We search 9 crystals of space group I-42m for one whose band gap equals 1.413 eV within 0.060 eV. Each candidate in turn gets a calculation with optB88-vdW in CP2K. We use crystal structures that PBEsol relaxed beforehand. The table below lists the mean atomic mass of each candidate, which is already known:

| candidate | mean atomic mass (u) |
|---|---|
| CdCu2SnTe4 | 108.58 |
| ZrZnCu2S4 | 51.49 |
| Li4TiS4 | 22.65 |
| TiAu4S4 | 107.11 |
| TiCu4S4 | 47.81 |
| TiAg4S4 | 67.51 |
| ZnCu2GeS4 | 49.17 |
| TiZnCu2S4 | 46.07 |
| MgAg2SiS4 | 49.55 |

The choice follows a trend from earlier results for crystals of space group I-42m: those with a higher mean atomic mass mostly have a smaller band gap.

1. For ZnCu2GeS4, the first candidate, the calculated band gap is 0.354 eV.
2. The value falls short, so the search moves to a lower mean atomic mass. Li4TiS4, at 22.65 u, returns 2.401 eV.
3. Since the value is too high, we choose TiCu4S4, with a higher mean atomic mass of 47.81 u. The calculation gives 1.438 eV.

The crystal thus fulfils the condition, and the search ends after three runs.